We have 9 crystals of space group Imm2 to choose from. We want one with a Young's modulus of 329 GPa, give or take 10 GPa. Each candidate is calculated in turn with MACE-MPA-0 in MACE 0.3.16.

Earlier calculations give the volume per atom of each candidate. Here they are.

| candidate | volume per atom (Å³) |
|---|---|
| ZrSi4Ge4C | 20.145 |
| Co3Pd | 12.185 |
| HfVP2 | 15.595 |
| Co2NiCu | 11.176 |
| Al3In2As5 | 25.575 |
| Ti3Al3CoIr2Ru3 | 13.969 |
| TaCrN2 | 9.735 |
| Al3Ga2AsN4 | 13.094 |
| NbVN2 | 9.976 |

We can lean on earlier results for crystals of space group Imm2. In those, crystals with a larger volume per atom mostly had a lower Young's modulus. The choice follows this trend.

Our first calculation is for HfVP2. It gives 225 GPa.

The result is too low. We move to a smaller volume per atom and take NbVN2 (9.976 Å³). It gives 331 GPa.

The search is over after two runs: this crystal is the one we were looking for.